A wanted volume per atom among crystals that contain germanium

The search covers 13 crystals that contain germanium and looks for a volume per atom of 14.837 Å³ ± 0.600 Å³. Each candidate gets its own PBE calculation in VASP. The mean atomic mass of every candidate is already known:

| candidate | structure | mean atomic mass (u) |
|---|---|---|
| GeSn2Pb3 | P3m1 | 155.3 |
| SiGePb2C4 | P3m1 | 70.4 |
| Pr2Ni3Ge5 | Ibam | 82.1 |
| HfSiGe2 | P-4m2 | 88.0 |
| Sc2GeTe4 | I-4m2 | 96.1 |
| Zr3Co2Ge3 | Cmcm | 76.2 |
| V5W3Ge | Fmm2 | 97.7 |
| Mn4Al13Ge4 | F-43m | 41.0 |
| MgGeBiN | P3m1 | 80.0 |
| MoGe2 | Pnma | 80.4 |
| Ge2SnTe3 | Cm | 107.8 |
| CoNi6PdSi4Ge4 | Cm | 57.5 |
| RuMoSiGe | Pmm2 | 74.4 |

For crystals that contain germanium, earlier results link a higher mean atomic mass to a larger volume per atom in most cases. The search uses this to pick candidates.

The search begins with Ge2SnTe3, whose volume per atom is 30.269 Å³. The result exceeds the target. We move to a lower mean atomic mass and pick CoNi6PdSi4Ge4 (57.5 u), which gives 13.275 Å³. A linear estimate points to a mean atomic mass of roughly 62.1 u. The closest remaining candidate is SiGePb2C4, with 70.4 u. It yields 14.880 Å³. This crystal meets the target of 14.837 Å³. The search ends after three runs.